# Finding the biaxial strain in the (11-20) plane that gives MoSe2 (P6_3/mmc) a chosen band gap

For MoSe2 (P6_3/mmc), which biaxial strain in the (11-20) plane gives a band gap of 0.83 eV? Within 0.01 eV is close enough. Calculations with rev-vdW-DF2 in Quantum ESPRESSO will tell. Calculations can be run at 0, +0.8, +1.6 and +2.4 %, and at no other setting.

A first calculation at +0.8 % gives 0.86 eV.

That is too high. One run cannot show which way to go, so we try a second setting, at +2.4 %. It gives 0.92 eV.

From the last two runs, a linear estimate gives roughly 0.00 %. The closest setting we can use is 0 %. There the value is 0.83 eV.

This meets the target of 0.83 eV. We stop here.